# Finding the strain along [110] under uniaxial stress that gives BAs (zinc blende) a set lattice thermal conductivity at 300 K

Goal: a lattice thermal conductivity at 300 K of 1190 W/(m K) ± 2 W/(m K) for BAs (zinc blende), by varying the strain along [110] under uniaxial stress. Calculations: PET-MAD-S 1.6, UPET. Runs can be made at -2.25, -1.5, -0.75 and 0 % only.

The run at 0 % comes out at 1180 W/(m K).
Since the first run, at an end setting, already gave a value that is too low, only one side is left. Next: -1.5 %, giving 1205 W/(m K).
A linear estimate puts the target at about -0.60 %, so -0.75 % is next and gives 1190 W/(m K).
The result is close enough to 1190 W/(m K), so the search is complete after three runs.